**Biaxial strain in its plane as a route to a target electron affinity in CaCl2 (single layer)**

This search looks for the biaxial strain in its plane at which the electron affinity of CaCl2 (single layer) equals 2.668 eV, to within 0.010 eV. All runs are done with LDA in Quantum ESPRESSO. Before these calculations, the structures had been relaxed with r2SCAN. A run can be set up at -1.2, 0, +1.2 and +2.4 %, but not at any other setting.

The search starts at 0 %. The result is 2.809 eV. Too high so far. To learn the direction, a second run is made at +1.2 %, giving 2.734 eV. By a linear estimate from the last two runs, the target lies at about +2.3 %. The next run uses the nearest setting, +2.4 %, and gives 2.664 eV. That meets the target within the tolerance, so the search finishes with three runs.